Finding the strain along [11-20] under uniaxial stress at which K4CdP2 (R-3m) reaches a set transverse strain

I want the strain along [11-20] under uniaxial stress at which K4CdP2 (R-3m) has a transverse strain of -0.203 %, to within 0.040 %. The runs are r2SCAN calculations in the unnamed plane-wave code. I can only run the calculations at -1.6, -0.8, +0.8 and +1.6 %.

Run 1, at -1.6 %, gives 0.378 %. A crystal that is stretched in one direction usually shrinks across it. With the current value too high, that points me to -0.8 %, and the run there gives 0.184 %. A straight line through the last two runs reaches the target at about +0.80 %. The nearest available setting is +0.8 %, which gives -0.180 %. The run at +0.8 % gives -0.180 %, which meets the target. I stop here after three runs.